# Target longitudinal speed of sound among crystals that contain magnesium

The search covers 11 crystals that contain magnesium, with a target longitudinal speed of sound of 4.315 km/s and a tolerance of 0.200 km/s. The longitudinal speed of sound of one candidate at a time is calculated with PET-OMat-S+D3(BJ) in UPET 0.3.1. Earlier calculations give the following values of volume per atom for the candidates.

| candidate | volume per atom (Å³) |
|---|---|
| Mg3ZnO4 (P4/mmm) | 9.507 |
| Mg3ZnO4 (Pm-3m) | 9.504 |
| Mg4Te3Se (P3m1) | 31.108 |
| Mg3Sb2 (P-3m1) | 25.255 |
| Mg3Te2Se (P3m1) | 30.503 |
| Mg3Bi2 (P-3m1) | 27.241 |
| Mg3As2 (P-3m1) | 20.511 |
| Mg3P2 (P-3m1) | 18.726 |
| MgZn2Al3Sb3Te3 (Cm) | 29.419 |
| MgAlSe2I (P2/m) | 26.740 |
| Ca2Mg4Se3S3 (P2/c) | 20.209 |

In earlier results for crystals that contain magnesium, the longitudinal speed of sound is mostly lower when the volume per atom is larger. This relation is used to select the next candidate. The search starts with Ca2Mg4Se3S3, which gives 6.052 km/s. The value lies above the target, so MgAlSe2I, whose volume per atom is larger at 26.740 Å³, is calculated next. It gives 3.752 km/s. Drawing a straight line through the two latest results gives a volume per atom of roughly 25.141 Å³. Among the candidates left, Mg3Sb2 (25.255 Å³) is closest and gives 4.223 km/s. The search ends here, since this crystal meets the target within the tolerance.